Finding a crystal with a set band gap among crystals of space group C2/m

Among 9 crystals of space group C2/m, one with a band gap of 1.76 eV is sought. The tolerance is 0.08 eV. Candidates are calculated one after another with PBEsol+D3(BJ) in SIESTA. The structures used here come from an earlier relaxation with PBEsol.

The candidates and their known mean atomic mass are listed below.

```
candidate  mean atomic mass (u)
In2Si2O7                     36
K4AlCuF8                     28
NaAgO2                       41
AlGaO3                       29
Ga2O3                        37
In2Ge2O7                     44
Al2O3                        20
Si3SnO8                      28
Mg3ZnO4                      25
```

For crystals of space group C2/m, earlier results link mean atomic mass and band gap. A higher value of one mostly comes with a lower value of the other. The choice of candidates follows this.

A first calculation for NaAgO2 yields a band gap of 0.56 eV.

This is below the target. The next crystal is Mg3ZnO4, whose mean atomic mass of 25 u is lower. It gives 3.25 eV.

By a straight line through the last two points, the target lies near a mean atomic mass of 34 u. Of the candidates left, In2Si2O7 is closest, with 36 u. It yields 2.76 eV.

The target is lower than this. A higher mean atomic mass is needed. Ga2O3, with 37 u, yields 2.12 eV.

The search ends without a match. The results so far place the wanted mean atomic mass between 37 u and 41 u. None of the untried candidates has a mean atomic mass in that range. The closest result is that of Ga2O3, at 2.12 eV. The search used four runs in total.